# Selecting crystals of space group C222 by their mean nearest-neighbour distance

The aim was to find which of 15 crystals of space group C222 has a mean nearest-neighbour distance of 1.999 Å, within 0.020 Å. Candidates were calculated one after another using SevenNet-0+D3(BJ) in SevenNet 0.13.0. Each candidate is listed below with its known mean atomic mass.

```
candidate,mean atomic mass (u)
SiC2O6,16
MgZn2S3,42
ZrHfTi2O8,41
ZrHfSi2O8,38
TiSi2O6,22
Ge2SnO6,40
Zr2HfTiO8,45
HfTi3O8,38
HfSn3O8,55
Si2CO6,18
Si2SnO6,30
Ti2SnO6,34
ZrSi2O6,27
Ti2SiO6,24
Si2GeO6,25
```

For crystals of space group C222, earlier results indicate that the mean nearest-neighbour distance is mostly larger where the mean atomic mass is higher. The choice of candidates follows this trend.

SiC2O6 was calculated first and gave a mean nearest-neighbour distance of 1.408 Å. The value was too low. The next candidate, ZrHfTi2O8, has a higher mean atomic mass of 41 u, and it gave 1.991 Å. It is therefore the crystal that was looked for. The search required two runs.